Target volume per atom in crystals of space group Cmc2_1

Task: find which of 10 crystals of space group Cmc2_1 has a volume per atom of 22.5 Å³, within 0.3 Å³. Volume per atom calculated one candidate at a time with PBE+U in VASP 6.6.1.

Table of candidates with mean atomic mass, known in advance:

| candidate | mean atomic mass (u) |
|---|---|
| EuDy3Zn5Si6 | 75.66 |
| SrErMn4O7 | 45.12 |
| SrCrCo4O7 | 37.49 |
| Li2TiMn3O8 | 25.33 |
| SrTa2Fe2O9 | 50.37 |
| SrCrFeO4 | 37.07 |
| NaCo4BiO7 | 44.59 |
| Eu2Rh3Sn5 | 120.62 |
| Fe2IrSbO6 | 52.17 |
| CoNi2OF4 | 33.54 |

Guide for the search: in earlier results for crystals of space group Cmc2_1, volume per atom mostly rises with mean atomic mass, a higher mean atomic mass going with a larger volume per atom.

The first candidate, SrTa2Fe2O9, gives 14.8 Å³. Below target, so higher mean atomic mass next: Eu2Rh3Sn5, mean atomic mass 120.62 u, gives 22.5 Å³. This is the crystal sought. Search closed.